### Tuning the volume per atom of SnS2 (Fd-3m) by share of S replaced by Se

The target is a volume per atom of 23.6 Å³ for SnS2 (Fd-3m), with a tolerance of 0.2 Å³. The setting varied is the share of S replaced by Se. Each run uses r2SCAN in the unnamed code. Only the settings 0, 25, 62.5, 87.5 and 100 % were available for the runs.

The starting point is 87.5 %. It gives 26.8 Å³. This is too high. One run does not show which direction to go, so a second run is made at 62.5 %. It gives 25.9 Å³. The result moved toward the target but fell short. We continue to 25 %. This gives 24.6 Å³. Moving further in the same direction, we run at 0 %. It returns 23.7 Å³. This is close enough to the target value of 23.6 Å³. The search therefore ends.

The following table repeats each run from the text above in sequence.

```
share replaced (%)  volume per atom (Å³)
87.5                                26.8
62.5                                25.9
25                                  24.6
0                                   23.7
```